**Finding a crystal with a chosen Debye temperature among crystals that contain boron**

The aim is to find, among 11 crystals that contain boron, one whose Debye temperature comes to 511.60 K, within 20.00 K. I ran MACE-MPA-0 in MACE for one candidate at a time.

From earlier calculations I already have the mean nearest-neighbour distance of every candidate. They are listed here:

| candidate | structure | mean nearest-neighbour distance (Å) |
|---|---|---|
| In2BAsP2 | I-4m2 | 2.36 |
| GaCu2BS4 | I-42m | 2.09 |
| Al2B2Sb3P | Fmm2 | 2.23 |
| Al3B3Sb2PN3 | P31m | 1.82 |
| MnCr2B2 | P4/mbm | 2.04 |
| Hf2BC | R-3m | 2.35 |
| In3B2As3P2 | R3m | 2.30 |
| BP | wurtzite | 1.97 |
| CoNi3B2 | C2 | 2.12 |
| Fe2Co21B6 | Fm-3m | 2.11 |
| VB2 | P6_3/mmc | 1.90 |

I chose candidates using a trend from earlier results for crystals that contain boron. Within this group, a larger mean nearest-neighbour distance is mostly accompanied by a lower Debye temperature.

1. I calculated VB2 first. The result was 1037.99 K.
2. That is too high, so I moved to a crystal with a larger mean nearest-neighbour distance: Al2B2Sb3P, at 2.23 Å. It gave 289.21 K.
3. The last two results place the target at a mean nearest-neighbour distance of about 2.13 Å on a straight line. Nearest among the remaining crystals is CoNi3B2 (2.12 Å), which gave 574.31 K.

After three runs, I stopped the search without a match. Judging from the results so far and the rule that guided the search, the wanted crystal should have a mean nearest-neighbour distance between 2.12 Å and 2.23 Å, but none of the untried candidates lies in that range. The closest result was that of CoNi3B2, at 574.31 K.